Sought is the biaxial strain in the (0001) plane at which Si (R-3) has a strain normal to the plane of 1.123 % (within 0.100 %). Calculations with PET-MAD-S 1.6 in UPET are used for this. Runs can be performed at the following settings only: -2, -1, +1 and +2 %.

The search is started at −1 %, where 0.581 % results. It is known that a crystal that is stretched in a plane usually gets thinner across it. With the current value too low, the search was therefore moved to −2 %, which gave 1.174 %. Since the tolerance is satisfied, the search stops at this point, after two runs.